### Finding the biaxial strain in the (111) plane that gives ZnCu (CsCl type) a set in-plane stress

We look for the biaxial strain in the (111) plane that brings the in-plane stress of ZnCu (CsCl type) to 3.72 GPa, to within 0.40 GPa, with PET-OMAD-S calculations run in UPET 0.3.1. You can run the calculation at -1.5, -0.75, +0.75 and +1.5 %, but at no other setting.

At -1.5 %, the first result is -4.41 GPa. The current result is too low. Because more stretching needs more tensile stress, the step goes to -0.75 %. It gives -2.13 GPa. A straight line through the last two results points to roughly +1.17 %. We take +1.5 %, the nearest setting available, and get 3.87 GPa. That meets the target 3.72 GPa within the tolerance. Search complete after three runs.

Below are the runs described above, in order of execution.

| strain (%) | in-plane stress (GPa) |
|---|---|
| -1.5 | -4.41 |
| -0.75 | -2.13 |
| 1.5 | 3.87 |